Among 16 crystals of two elements, the one with a maximum atomic spin moment of 3.48 μB, within 0.10 μB, is sought. Candidates are calculated one after another with PBEsol, using Quantum ESPRESSO 7.5. These calculations used structures relaxed in advance with PBE.

Values of density of states near the Fermi level from earlier calculations are available for all candidates and are given below.

```
candidate,structure,DOS within 0.2 eV of the Fermi level (states/eV per atom)
Mn3Pt,Cu3Au type,1.2
CoCu,P4/nmm,0.9
Ni3Ag,Fm-3m,1.6
CrAu4,I4/m,0.5
CoRh,R-3m,1.4
Ni2Pt,I4/mmm,1.6
CoPd,R-3m,1.2
Ni3Pd,Cmmm,1.7
FeNi,P4/mmm,0.6
CoRh,CsCl type,1.5
NiPd,P4/nmm,1.5
Fe2Pd,Fmmm,0.9
VPd3,I4/mmm,1.0
MnPd3,I4/mmm,0.9
FeB,Cmcm,0.8
MnAs,NiAs type,0.7
```

In selecting candidates, use was made of the observation that crystals of two elements with a higher density of states near the Fermi level mostly have a smaller maximum atomic spin moment, according to earlier results.

The first calculation, for CoRh (R-3m), yields a maximum atomic spin moment of 1.98 μB.

This result is too low, so a crystal with a lower density of states near the Fermi level is taken next: CoCu, with 0.9 states/eV per atom. It gives 1.66 μB.

The calculation for CoCu moved the result away from the target, in contradiction to the rule of thumb. The density of states near the Fermi level alone does not decide the outcome, and further candidates are calculated. To raise the result, a candidate with a lower density of states near the Fermi level is selected: CrAu4 (0.5 states/eV per atom), giving 3.54 μB.

Its value lies within the tolerance, and it is thus the crystal sought.